### On the formation energy of crystals of space group I4/mmm that contain oxygen and the choice of a crystal with a set value

To find which of 10 crystals of space group I4/mmm that contain oxygen reaches a formation energy of -1.3627 eV/atom to within 0.0800 eV/atom, candidates were calculated in turn using MACE-MPA-0 as implemented in MACE. Earlier calculations give the volume per atom for each candidate, as shown below.

<table>
<tr><th>candidate</th><th>volume per atom (Å³)</th></tr>
<tr><td>BaCu2O2</td><td>14.4</td></tr>
<tr><td>Ba8Sb4H2O</td><td>35.1</td></tr>
<tr><td>Sr3Ru2O7</td><td>13.5</td></tr>
<tr><td>Sr4Sb2O</td><td>31.0</td></tr>
<tr><td>Sr4Sc2TaNbO12</td><td>13.8</td></tr>
<tr><td>PdPb3O4</td><td>16.8</td></tr>
<tr><td>Ce2CuO4</td><td>13.4</td></tr>
<tr><td>Zn2InPO2</td><td>15.0</td></tr>
<tr><td>ZrHf2NbPb4O12</td><td>14.4</td></tr>
<tr><td>PbSb2As2O9</td><td>15.1</td></tr>
</table>

For crystals of space group I4/mmm that contain oxygen, earlier calculations indicate that the formation energy is mostly higher where the volume per atom is larger. The search made use of this.

The search begins with ZrHf2NbPb4O12, which gives -2.5248 eV/atom. This is too low, so a crystal with a larger volume per atom is taken next: Ba8Sb4H2O, with a volume per atom of 35.1 Å³. It gives -1.1893 eV/atom. From the last two results, a linear estimate points to a volume per atom of about 32.4 Å³. Among the crystals not yet calculated, Sr4Sb2O lies nearest, at 31.0 Å³, and gives -1.6213 eV/atom. The search ended without a match. Taken together, the results and the rule that guided the search place the sought crystal at a volume per atom between 31.0 Å³ and 35.1 Å³, yet none of the remaining candidates falls within that interval. The closest value obtained was that of Ba8Sb4H2O, at -1.1893 eV/atom.